Calculations with r2SCAN in the unnamed code are used to find at which share of Br replaced by Cl the volume per atom of InBr (Cmcm) comes to 30.5 Å³, within 0.2 Å³. Only the settings 0, 25, 50, 75 and 100 % can be used.

A first calculation at 0 % yields 32.5 Å³.

The starting setting was at the edge of the range, and its value is too high. So the search can only move one way. Next is 50 %, with a result of 31.1 Å³.

Drawing a straight line through the last two results gives about 71 %. At 75 %, the nearest setting, the result is 30.5 Å³.

This is within the tolerance, so the search ends.